We're looking among 8 crystals of space group R-3m for one with a net spin moment per atom of 1.46 μB, give or take 0.07 μB. Each candidate is calculated with r2SCAN in VASP 6.6.1, one after the other. One thing to keep in mind: the structures were relaxed beforehand with a different method, PBE. We can start from what earlier calculations tell us, namely the density of states near the Fermi level of each candidate:

| candidate | DOS within 0.2 eV of the Fermi level (states/eV per atom) |
|---|---|
| Fe4Pt | 0.5 |
| GaFe3Bi | 0.5 |
| Fe4Ni | 0.6 |
| Fe4Pd | 0.6 |
| TiMn2B6 | 0.3 |
| FeNi | 0.9 |
| Al2Cu3Ru3 | 0.5 |
| Fe2Co4SiPb | 0.5 |

The choice is guided by earlier results for crystals of space group R-3m, in which a higher density of states near the Fermi level mostly came with a larger net spin moment per atom. First we calculate Fe4Ni. The result is 2.40 μB. Since that's too high, we look for a lower density of states near the Fermi level. For GaFe3Bi the density of states near the Fermi level is 0.5 states/eV per atom, and the result is 1.43 μB. Since the result is within the tolerance of the target value, this is the crystal we wanted.